Which biaxial strain in the (010) plane brings the volume per atom of MgCd2Sn2S5 (Imm2) to 21.003 Å³, within 0.050 Å³? The answer is sought with PBEsol in VASP 6.6.1. Calculations are available only at the following settings: -0.8, 0, +0.8 and +1.6 %.

Starting at +1.6 %, the run gives 21.377 Å³. The value so far is too high. Since stretching a crystal usually gives it more volume, the next run moves to +0.8 %, which gives 21.134 Å³. From the last two runs, a linear estimate gives about +0.37 %. The closest available setting, 0 %, yields 20.895 Å³. No setting meets the tolerance. The target of 21.003 Å³ lies between the results for the neighbouring settings 0 % and +0.8 %, but neither is close enough. The nearer one is 0 %, with 20.895 Å³. A straight line between the two results reaches the target at about +0.36 %.